We screen 12 crystals that contain indium for an elastic constant C13 of 105.44 GPa, within 4.00 GPa, calculating one candidate after another with MACE-MPA-0+D3(BJ) in MACE 0.3.16. Each candidate's volume per atom, as obtained in earlier calculations, is given in the table.

| candidate | volume per atom (Å³) |
|---|---|
| RbInH4 (I-4m2) | 18.14 |
| Mg2In2Te2S3 (P-3m1) | 25.84 |
| Al2GaInO6 (P-3m1) | 10.35 |
| Al2GaIn4P7 (R3m) | 23.40 |
| In4I3Cl (P3m1) | 37.50 |
| In6SbAs2P3 (P3m1) | 28.13 |
| Sc3Al2Ga2InO12 (R3) | 10.41 |
| YInO3 (R32) | 13.95 |
| Ga7InSe8 (P3m1) | 25.30 |
| GaInTeSe (P-3m1) | 29.62 |
| Al5InP6 (P31m) | 21.10 |
| Al3In2As3P2 (R3m) | 23.70 |

Among crystals that contain indium, a larger volume per atom has mostly gone with a lower elastic constant C13 in earlier results. The search uses this as a guide.

Al3In2As3P2 comes first and gives 45.33 GPa. Too low, so we move to a smaller volume per atom: YInO3, with 13.95 Å³, gives 108.15 GPa. This is within tolerance of the target, 105.44 GPa, so this crystal is the one sought. The search took two runs.